At which biaxial strain in the (100) plane does Ga3AlAs4 (Pmm2) reach a maximum zone-centre phonon frequency without LO shift of 328.1 cm⁻¹, to within 1.0 cm⁻¹? This is settled by GFN1-xTB calculations run in tblite. Only -2, -1, 0, +1 and +2 % are available as settings for the runs.

First run at -2 %: 341.8 cm⁻¹. With the starting run at the edge of the range and its value too high, all remaining candidates lie on one side. Result for -1 %: 335.2 cm⁻¹. The target should fall at about +0.1 %, going by a straight line through the last two runs. 0 % is the nearest available choice and gives 328.1 cm⁻¹. This meets the tolerance. Search finished.